Which strain along [11-20] under uniaxial stress gives V3S4 (P6_3/m) the volume per atom we want?

For V3S4 (P6_3/m), which strain along [11-20] under uniaxial stress gives a volume per atom of 16.14 Å³, within 0.01 Å³? I find out by running WC calculations in SIESTA. I can only run the calculations at -0.8, 0, +0.8 and +1.6 %, so the answer must be picked from these settings.

I begin with 0 %, which yields 16.18 Å³.
The value so far is too high. Since stretching a crystal usually gives it more volume, I know which side to search on, and I try -0.8 % next. It gives 16.12 Å³.
The target of 16.14 Å³ falls between the results of the neighbouring settings -0.8 % and 0 %, and neither lies within the tolerance. So I end without a match and note -0.8 % as the closest, with 16.12 Å³. Drawing a straight line between the two results, I estimate about -0.53 %.